Which biaxial strain in its plane gives WMoTe4 (single layer) the wanted film height

I want the biaxial strain in its plane at which WMoTe4 (single layer) has a film height of 3.975 Å, to within 0.010 Å. To find it, I run CHGNet 0.3.0 calculations in the chgnet package. Only the following settings can be computed: -2.4, -1.2, 0, +1.2 and +2.4 %.

My first calculation is at 0 %, and the result is 3.870 Å.

The value is below the target. To learn which direction raises it, I run a second point at +2.4 % and get 3.721 Å.

A straight line through the last two runs reaches the target at about -1.7 %. The nearest available setting is -1.2 %, which gives 3.914 Å.

The straight line through the last two runs crosses the target at about -2.3 %. I therefore calculate at -2.4 %, the nearest setting, which yields 3.969 Å.

I am now within the tolerance of the target and stop after four runs.

The following table gathers the runs in sequence, from the first to the last.

```
strain (%),height (Å)
0,3.870
2.4,3.721
-1.2,3.914
-2.4,3.969
```